We search 9 tin-doped crystals for a change in volume per atom of 1.21 %, within 0.20 %. The calculations use rigid-ion Morse in LAMMPS 22 Jul 2025. One candidate is done at a time. From earlier calculations, the distance to the site's neighbours is known for every candidate. It is listed below.

```
candidate   crystal structure                      defect  mean distance to neighbours (Å)
MgSiO3                    R32  Sn-doped, cell of 40 atoms                           2.0239
TiSi2O6                  C222  Sn-doped, cell of 36 atoms                           1.9110
SiO2                   P3_221  Sn-doped, cell of 27 atoms                           1.9079
BaAl2Si2O8                P-3  Sn-doped, cell of 39 atoms                           1.8882
GeO2                 P4_2/mnm  Sn-doped, cell of 48 atoms                           2.0089
BaZrO3       cubic perovskite  Sn-doped, cell of 40 atoms                           2.0710
Zn2SiO4                 I-42d  Sn-doped, cell of 28 atoms                           1.9057
Ni2SiO4                spinel  Sn-doped, cell of 28 atoms                           1.8963
Sc2Ge2O7                 C2/m  Sn-doped, cell of 33 atoms                           1.9088
```

The choice rests on earlier results for tin-doped crystals. In these, the change in volume per atom mostly falls as the distance to the site's neighbours rises.

1. The first candidate is Sn-doped Ni2SiO4. Its change in volume per atom comes out at 5.30 %.
2. Since the result is too high, the next candidate has a larger distance to the site's neighbours. This is Sn-doped MgSiO3, with 2.0239 Å. Its result: 3.55 %.
3. The result is above the target. So the next pick is Sn-doped BaZrO3, with a larger distance to the site's neighbours of 2.0710 Å. It gives -0.62 %.

After three runs, no crystal was found. The wanted crystal should have a distance to the site's neighbours from 2.0239 Å to 2.0710 Å. This follows from the results and from the rule that guided the search. None of the remaining candidates falls in that window. The nearest value came from Sn-doped BaZrO3: -0.62 %.